Which of the crystals with the hcp structure has the wanted elastic constant C33

Calculations with r2SCAN, run in VASP, are used here to find which of 10 crystals with the hcp structure has an elastic constant C33 of 108.94 GPa, within a tolerance of 20.00 GPa, testing one candidate at a time. Previous calculations have established the mean nearest-neighbour distance of every candidate. These values are collected in the following table.

| candidate | mean nearest-neighbour distance (Å) |
|---|---|
| Rh | 2.6791 |
| Ni | 2.4432 |
| Co | 2.4615 |
| Ti | 2.8738 |
| Os | 2.6782 |
| Sc | 3.2303 |
| Al | 2.8203 |
| Ir | 2.7220 |
| Cu | 2.5323 |
| Hf | 3.1191 |

For crystals with the hcp structure, earlier results suggest a useful rule: where the mean nearest-neighbour distance is larger, the elastic constant C33 is mostly lower. This helps decide which candidate to try.

The first candidate is Co, whose elastic constant C33 comes out at 393.02 GPa. This is too high, so the next candidate should have a larger mean nearest-neighbour distance: Ir, with 2.7220 Å. It gives 641.11 GPa. Contrary to what the mean nearest-neighbour distance suggested, Ir takes the result further from the target. The rule of thumb has its limits, and we carry on. To bring the value down toward the target, we take Sc, with a larger mean nearest-neighbour distance of 3.2303 Å. Its result is 96.84 GPa. With this, the target of 108.94 GPa is met within the tolerance, and the search among the crystals is over.